Goal: a Young's modulus of 106.31 GPa (tolerance 8.00 GPa) among 14 crystals that contain germanium. Method: PBEsol in VASP, one candidate per run. From earlier calculations I already have the volume per atom for every candidate, as shown in the following table.

```
candidate    structure  volume per atom (Å³)
MgZnGeSnO6          R3                10.651
BaGeF6            R-3m                13.676
HfGeO4           I-4m2                12.240
MgZnGeO4          Imma                10.225
Ta2Si3Ge          P4mm                14.782
Ti3MoGe2         P-3m1                15.014
Ba3GeO4          Pm-3m                19.426
Ca3MgGe2         Pn-3m                28.146
MgGeAsP     I2_12_12_1                23.215
ZrHfGe2O8        P-4m2                12.348
Ni2SiGe           Pmm2                12.069
ZrGeO4          I4_1/a                10.405
TiGe2O6             C2                15.238
LiGeBS4            I-4                18.703
```

Earlier results for crystals that contain germanium show that those with a larger volume per atom mostly have a lower Young's modulus. I use this to guide the choice.

I began with MgGeAsP, whose Young's modulus I calculated as 72.00 GPa. To bring the value up, I picked Ba3GeO4, with a smaller volume per atom (19.426 Å³), and got 105.03 GPa. That matches the target of 106.31 GPa within the tolerance, so this is the crystal I was after.